Which of these 8 crystals of three elements has a band gap of 1.77 eV, within 0.20 eV? We find out by calculating band gap for one candidate after another with G0W0@PBE in VASP 6.6.1. The structures themselves were relaxed beforehand with PBEsol. For guidance, this is the known mean atomic mass of each candidate:

```
candidate          mean atomic mass (u)
Na3BrCl2 (P-3m1)                     37
LiNbO3 (R-3)                         30
BaInAs (P3m1)                       109
Rb2PtC2 (P-3m1)                      78
NaGaH4 (P4_2/nmc)                    16
ScCuS2 (P3m1)                        43
B4PN3 (Cm)                           15
SiGe3C4 (P-43m)                      37
```

Looking at earlier results for crystals of three elements, we see that a higher mean atomic mass usually comes with a smaller band gap. That tells us where to look. We begin with NaGaH4 and get a band gap of 5.96 eV. Too high. Next is Rb2PtC2, whose mean atomic mass is higher at 78 u, and it gives 1.50 eV. This is too low. A crystal with a lower mean atomic mass is next. This is Na3BrCl2, with a mean atomic mass of 37 u. It gives 7.05 eV. Since the result is above the target, we pick ScCuS2 with its higher mean atomic mass of 43 u. That gives 1.75 eV. This one meets the target of 1.77 eV within the tolerance, which makes it the crystal we were after.